The aim is to find the share of Se replaced by S that brings the lattice parameter c of CrGe2Se3 (Immm) to 11.398 Å with a tolerance of 0.020 Å. Calculations are carried out at the PBEsol level in VASP. The search is restricted to the discrete settings 0, 33.3, 66.7 and 100 %.

At 66.7 %, the first run returns 11.210 Å. The value so far is below the target. To establish the direction of change, a second run is made at 33.3 %, returning 11.397 Å. The target is reproduced within the tolerance, and the search terminates at this point.